The question is which strain along [0001] under uniaxial stress brings the c-axis Drude plasma energy of CoSn (P6/mmm) to 7.27 eV within 0.03 eV. It is answered by runs with PBEsol in VASP. Results can be obtained at -3, -1.5, 0, +1.5 and +3 % only.

The search starts at −1.5 %. The result is 7.15 eV. This is too low. One run does not show which way to go, so a second run follows at +1.5 %. It gives 6.87 eV. By a straight line through the last two results, the target lies at about −2.8 %. The nearest setting available is −3 %. There the result is 7.28 eV. This is within the tolerance. The search ends.